This section determines the pressure at which Rh (fcc) attains a lattice parameter a of 3.820 Å, within 0.002 Å, using optB88-vdW calculations carried out in VASP 6.6.1. Calculations are available at 0, 2, 4, 6 and 8 GPa and at no other settings.

A first calculation is made at 0 GPa and returns 3.829 Å. It is known that pressure usually shortens the lattice parameters. Given a value that is too high, the search turns to 4 GPa, where the result is 3.810 Å. Drawing a straight line through the two latest points, one expects the target at roughly 1.9 GPa. At 2 GPa, the nearest setting available, the calculation gives 3.819 Å. That is close enough to the target of 3.820 Å, so no further run is needed.